## Which value of the pressure brings AlH3 (R-3c) to the wanted density

The question was what pressure brings the density of AlH3 (R-3c) to 1.953 g/cm³, give or take 0.020 g/cm³. I searched for the answer with PBEsol in Quantum ESPRESSO 7.5. Runs are possible only at 0, 5, 10, 15 and 20 GPa.

I began with 0 GPa, which gave 1.554 g/cm³. The value so far was too low. Since pressure raises the density, I knew which side to go to, and the next run at 10 GPa gave 1.853 g/cm³. A straight line through the last two runs reaches the target at about 13.3 GPa. The nearest setting I could use was 15 GPa, and it gave 1.958 g/cm³. Close enough to the target, so I stopped here.

The table below collects the runs described above, in the order in which I made them.

| pressure (GPa) | density (g/cm³) |
|---|---|
| 0 | 1.554 |
| 10 | 1.853 |
| 15 | 1.958 |